Matching a wanted density of states near the Fermi level within crystals that contain lead

The goal is a density of states near the Fermi level of 0.51 states/eV per atom, within 0.02 states/eV per atom, found among 12 crystals that contain lead. The density of states near the Fermi level of each candidate is calculated in turn with LDA in Elk 10.4.9. Before the calculations, each structure was relaxed with r2SCAN. For guidance, here is the known mean atomic mass of each candidate.

| candidate | mean atomic mass (u) |
|---|---|
| SrPb3 (Cu3Au type) | 177.3 |
| GePb (wurtzite) | 139.9 |
| IrPbAsP (P3m1) | 126.3 |
| Si3Pb (P-4m2) | 72.9 |
| ZnBePb2As4 (I-42m) | 98.6 |
| PbSbNO2 (P4/mmm) | 75.0 |
| RuPbAsP (P3m1) | 103.5 |
| PbS (P4_2/mmc) | 119.6 |
| Ir3Pb (Cu3Au type) | 196.0 |
| CdPbP2 (P-4m2) | 95.4 |
| LiPd2Pb (Heusler) | 106.7 |
| CdPbS2 (P4/mmm) | 95.9 |

For crystals that contain lead, the mean atomic mass and the density of states near the Fermi level have mostly risen together in earlier results. So we pick candidates with that in mind.

1. Candidate one is CdPbS2, which gives 0.16 states/eV per atom.
2. That is too low, so next is a crystal with a higher mean atomic mass. This is GePb, at 139.9 u, and it gives 0.19 states/eV per atom.
3. Since the result is too low, we turn to SrPb3, which has a higher mean atomic mass (177.3 u). It gives 0.38 states/eV per atom.
4. By a linear estimate, the target needs a mean atomic mass of about 202.9 u. Among the remaining crystals, Ir3Pb is closest at 196.0 u. Its result is 1.40 states/eV per atom.

The search stops here without a match. Going by the results so far and the rule behind the search, the crystal we want should have a mean atomic mass between 177.3 u and 196.0 u, but none of the untried candidates falls in that range. The closest result was for SrPb3, at 0.38 states/eV per atom.